### Which of the films that contain silicon has the wanted ionisation energy

Among 9 films that contain silicon, one with an ionisation energy of 6.3 eV, within 0.1 eV, is sought. Calculations with r2SCAN in the unnamed code are run one candidate at a time.

We start from known values of the band gap. Earlier calculations give them for all candidates, as listed below.

```
candidate       crystal structure             film  band gap (eV)
SiGe(11-20)              wurtzite  9.9 Å, H-capped           1.59
Cd2SiSnP4(100)                I-4            8.6 Å           1.08
SiGe5(010)                   Imm2  6.0 Å, H-capped           1.67
CdSiN2(010)                Pna2_1           16.7 Å           1.85
MgSiO3(001)                  C2/m           16.7 Å           3.48
CdAg2SiS4(100)              I-42m           11.0 Å           1.41
SiSn(10-10)              wurtzite  3.7 Å, H-capped           1.70
Si2GeC(11-20)                P3m1            8.7 Å           0.15
K2SiF6(110)                 Fm-3m            8.6 Å           7.86
```

Among films that contain silicon, a larger band gap mostly goes with a higher ionisation energy. This follows from earlier results and guides the search.

First, CdSiN2(010) is calculated. The result is 5.7 eV.

Since the value is too low, we move to a larger band gap. The candidate is MgSiO3(001) (3.48 eV), which gives 6.3 eV.

The result is close enough to the target of 6.3 eV. This crystal is the answer, found after two runs.